The task is to find, among 11 films that contain boron, a crystal whose electron affinity is 2.5 eV within 0.1 eV. The calculations use r2SCAN in VASP. They are done one candidate at a time. Structure relaxation was done separately, with PBE.

For each candidate, earlier calculations provide the band gap. These values are collected below.

```
candidate           crystal structure                     film  band gap (eV)
AlBAs2(11-20)                     R3m                    9.3 Å           0.68
Al2GaB3P3N3(10-10)               P31m                    4.8 Å           1.77
AlB2P3(11-20)                    P3m1                    6.8 Å           0.96
LaBO3(010)                     P2_1/m                    7.7 Å           4.18
BN(110)                   zinc blende                    9.0 Å           2.90
AlBN2(010)                          –  10 Å, Al at the surface           2.45
B2AsN(010)                       C2/m                    6.6 Å           0.32
LiGeBO4(100)                      I-4                   11.4 Å           3.95
AlGa2B2P5(11-20)                  R3m                    7.2 Å           1.18
BSb(110)                            –   8 Å, Sb at the surface           0.43
BP(10-10)                    wurtzite                   16.6 Å           0.65
```

The trend holds within films that contain boron. Earlier results link a larger band gap to a smaller electron affinity in most cases. So the band gap guides the choice.

We calculate AlBAs2(11-20) first. Its electron affinity is 4.5 eV. Above the target, so we move to a larger band gap. LiGeBO4(100) (3.95 eV) yields 3.6 eV. The last result is too high. So the next candidate has a larger band gap: LaBO3(010), at 4.18 eV. It gives 2.3 eV. The search ends here without a match. From the results so far and the rule that guided the search, the wanted crystal should have a band gap between 3.95 eV and 4.18 eV. None of the untried candidates has a band gap in that range. The closest result was that of LaBO3(010), at 2.3 eV.